Finding the biaxial strain in the (001) plane that gives FeCoNiPd (P2/m) a set volume per atom

Find, with PBEsol in GPAW, the biaxial strain in the (001) plane that gives FeCoNiPd (P2/m) a volume per atom of 12.030 Å³ within 0.020 Å³. The search is restricted to the settings -0.5, 0, +0.5 and +1 %.

The first run, at 0 %, gives 11.896 Å³. The current value is too low. As stretching a crystal usually gives it more volume, +0.5 % is the setting to try next. It gives 11.981 Å³.

Drawing a straight line through the last two results gives roughly +0.79 %. The closest setting, +1 %, yields 12.065 Å³. The target 12.030 Å³ lies between the results for +0.5 % and +1 %, but neither is within the tolerance. Closest is +1 %, with 12.065 Å³. A straight line between the two reaches the target at about +0.79 %.